### Which of the crystals that contain selenium has the wanted density

The task is to find, among 16 crystals that contain selenium, one with a density of 8.25 g/cm³, to within 0.20 g/cm³. Each candidate is calculated separately with r2SCAN+rVV10 in VASP.

The table below lists each candidate with its mean atomic mass, which is known in advance.

| candidate | mean atomic mass (u) |
|---|---|
| NbSnSe2S2 (P-3m1) | 72.3 |
| SnSe (Cmcm) | 98.8 |
| BSe (R-3m) | 44.9 |
| Pb3TeSe2 (C2/c) | 151.2 |
| GaInSe2 (R3m) | 85.6 |
| PtSnSe2S2 (P3m1) | 89.3 |
| PbBiSbSe4 (R3m) | 122.0 |
| Sn2SeS (Amm2) | 87.1 |
| Al6Se7 (P2_1/m) | 55.0 |
| Hg2SeS (P-4m2) | 128.1 |
| W2Se3S (Pmm2) | 106.1 |
| HfMoTe2Se2 (P3m1) | 114.6 |
| Be4SeS3 (P-43m) | 26.4 |
| Pb4Bi4Te5Se5 (Pm) | 149.9 |
| HfPtSe4 (P-3m1) | 114.9 |
| ReSeS (P-6m2) | 99.1 |

Within crystals that contain selenium, the density has mostly been higher where the mean atomic mass is higher, according to earlier results. This rule, limited to crystals that contain selenium, steers the choice of candidates.

The first candidate is PtSnSe2S2, with a density of 6.63 g/cm³.

Because this is too low, we try PbBiSbSe4, which has a higher mean atomic mass (122.0 u), and obtain 7.12 g/cm³.

The result falls short, and the next choice is Pb3TeSe2, whose mean atomic mass of 151.2 u is higher. It yields 8.16 g/cm³.

That is within the tolerance of the target, and this crystal is the one we wanted.